**Searching crystals of two elements for a target maximum atomic spin moment**

The task is to find which of 14 crystals of two elements has a maximum atomic spin moment of 1.346 μB, within 0.100 μB. The maximum atomic spin moment is computed with AM05 in VASP, one candidate at a time. Before these calculations, all structures had been relaxed with PBEsol. The table below lists the density of states near the Fermi level of each candidate, taken from earlier calculations.

| candidate | DOS within 0.2 eV of the Fermi level (states/eV per atom) |
|---|---|
| Ni7Au (Fm-3m) | 1.727 |
| MnFe3 (R-3m) | 1.207 |
| Mn3Ge (P6_3/mmc) | 1.315 |
| CoCu (Amm2) | 0.981 |
| Cr2Se3 (R-3) | 0.168 |
| CoRu (Pm) | 1.359 |
| TiCu (CsCl type) | 1.856 |
| MnFe3 (P4/mmm) | 1.069 |
| FeNi (P4/mmm) | 0.633 |
| FeCo (CsCl type) | 0.828 |
| Mn3Al (Pm-3n) | 1.431 |
| Fe3Ni (Cu3Au type) | 1.426 |
| Fe3Sn (P6_3/mmc) | 0.681 |
| V3Al (Pm-3n) | 1.802 |

In earlier results for crystals of two elements, candidates with a higher density of states near the Fermi level mostly showed a smaller maximum atomic spin moment. That trend guides the selection here.

Starting with FeCo, we obtain 2.719 μB. Since the value is too high, the next choice is Mn3Al, whose density of states near the Fermi level of 1.431 states/eV per atom is higher. It yields 0.218 μB. A straight line through the last two results suggests a density of states near the Fermi level near 1.159 states/eV per atom. MnFe3 (R-3m), at 1.207 states/eV per atom, is the nearest remaining candidate and yields 2.054 μB. The last two results, joined by a straight line, indicate a density of states near the Fermi level of about 1.293 states/eV per atom. The next candidate is therefore Mn3Ge, whose density of states near the Fermi level of 1.315 states/eV per atom is closest, and the calculation gives 1.431 μB. That meets the requirement, and this crystal is the one the search was after. The search took four runs.